Target: a density of 11.09 g/cm³ for HfGaCo (P-62m), to within 0.05 g/cm³. Variable: share of Co replaced by Zn. Calculations: PBEsol, GPAW. Calculations are available only at 0, 33.3, 66.7 and 100 %.

Starting at 100 %, the value obtained is 10.47 g/cm³.

The value from the first run, taken at the outermost setting, was too low. This left one side of the range open, and 33.3 % was tried next, with the result 11.11 g/cm³.

This meets the target: at 33.3 %, the value is 11.11 g/cm³. The search took two runs.

Interpolation between the runs puts the exact value of 11.09 g/cm³ at about 35.4 %.